# Searching crystals of space group R-3m for a given mean nearest-neighbour distance

There are 8 crystals of space group R-3m to choose from. We look for one with a mean nearest-neighbour distance of 2.5221 Å, within 0.0400 Å, calculating one candidate at a time with MACE-MPA-0+D3(BJ) in MACE 0.3.16.

The candidates and their known mean atomic masses appear in the table.

```
candidate  mean atomic mass (u)
NaYS2                      44.0
NaCoO2                     28.5
Sr2CuBrO2                  58.4
YSc4N5                     33.9
NaRhO2                     39.5
P2Te2Se                    79.2
La2Te2S                   113.0
CsLaTe2                   131.8
```

Earlier results for crystals of space group R-3m show that those with a higher mean atomic mass mostly have a larger mean nearest-neighbour distance. This trend guides the choice of the next candidate.

For NaCoO2, the first candidate, the calculation yields 2.0532 Å.

The value lies below the target. A higher mean atomic mass is called for, and P2Te2Se, at 79.2 u, gives 2.6901 Å.

A linear estimate gives a mean atomic mass of about 65.8 u for the target. Of the candidates left, Sr2CuBrO2 lies closest, at 58.4 u. It gives 2.2503 Å.

The search ends without a match. On the results so far and the rule that guided the search, the wanted crystal should have a mean atomic mass between 58.4 u and 79.2 u. None of the untried candidates lies in that range. The closest result was that of P2Te2Se, at 2.6901 Å.